I look among 9 crystals of three elements for one with an effective hole mass of 0.259 mₑ, to within 0.040 mₑ. Each candidate is calculated in turn with vdW-DF-cx in VASP. The geometries come from an earlier relaxation with r2SCAN. The minimum direct gap of every candidate is known from earlier calculations. I list them here.

| candidate | structure | minimum direct gap (eV) |
|---|---|---|
| HfSi5N8 | Pm | 3.04 |
| ScAl3O6 | Cm | 4.35 |
| Y2CdS4 | spinel | 1.06 |
| AlGa5As6 | Cm | 0.56 |
| Mg4HgTe5 | I-4 | 1.65 |
| Zn4HgTe5 | I-4 | 0.69 |
| Zn2TeSe | I-42d | 1.09 |
| Be4HgTe5 | I-4 | 2.23 |
| ZnBeS2 | I-42d | 3.11 |

Among crystals of three elements, a larger minimum direct gap has mostly gone with a larger effective hole mass in earlier results, so I let the minimum direct gap guide my choice. I start with HfSi5N8: 1.184 mₑ. Since the value is too high, I pick Be4HgTe5, whose minimum direct gap is smaller at 2.23 eV. Result: 0.285 mₑ. This is the crystal I was looking for, and the search ends after two runs.